**Finding the thickness of a hydrogen-capped film with (11-20) faces for a target minimum direct gap in SiC (wurtzite)**

Calculations with PBEsol in VASP are used to find a suitable thickness of a hydrogen-capped film with (11-20) faces for SiC (wurtzite). The target is a minimum direct gap of 2.61 eV. The tolerance is 0.02 eV. Only the settings 6.2, 7.7, 9.2 and 10.8 Å are available for runs.

A first calculation is made at 6.2 Å. It returns 3.25 eV. The first run used the setting at one end of the range, and its value is too high. Only settings on one side of it remain. The next run uses 9.2 Å. It gives 2.68 eV. More change in the same direction is needed. The next run uses 10.8 Å. It yields 2.62 eV. The target of 2.61 eV is reached within the tolerance. The search stops after three runs.